Identifying crystals with the zinc-blende structure with a target lattice thermal conductivity at 300 K

Which of 13 crystals with the zinc-blende structure has a lattice thermal conductivity at 300 K of 17.0 W/(m K), within 4.0 W/(m K)? To answer this, the lattice thermal conductivity at 300 K is calculated candidate by candidate at the PET-OMat-S level using UPET 0.3.1.

The table below gives the transverse speed of sound of each candidate, taken from previous calculations.

```
candidate,transverse speed of sound (km/s)
AlP,4.54
InAs,2.22
AlSb,2.63
BP,7.11
CdS,2.00
SiGe,3.74
BeSe,3.56
CdSe,1.71
HgTe,1.55
CdTe,1.52
InSb,1.74
ZnSe,2.34
InBi,1.19
```

Previous results for crystals with the zinc-blende structure reveal a positive correlation: those with a higher transverse speed of sound mostly exhibit a higher lattice thermal conductivity at 300 K. This informs the order of evaluation.

The initial calculation, for BeSe, returns a lattice thermal conductivity at 300 K of 108.3 W/(m K). The result is above the target, so InAs, with a lower transverse speed of sound of 2.22 km/s, is calculated next and gives 22.4 W/(m K). A linear estimate from the last two results suggests that the target corresponds to a transverse speed of sound near 2.14 km/s. The nearest remaining candidate is CdS, with 2.00 km/s, which yields 17.5 W/(m K). This crystal thus satisfies the target, and the search ends after three runs in total.